For Gd2CuO4 (I4/mmm), which share of Gd replaced by Y gives a net spin moment per atom of 1.266 μB within 0.100 μB? Calculations with r2SCAN in the unnamed plane-wave code decide. The admissible settings are 0, 25, 50 and 75 %, and no others.

The first run is at 50 % and gives 0.999 μB. Below the target, with no direction known from a single run. Run 2, at 75 %: 0.500 μB. The last two runs, joined by a straight line, put the target near 37 %. Run at 25 %, the closest available: 1.500 μB. Between 25 % and 50 % there is no further setting, and the target of 1.266 μB lies between their results. Neither result is within the tolerance. The best available is 25 %, which gives 1.500 μB. Interpolating linearly gives an estimate of about 37 % for the target.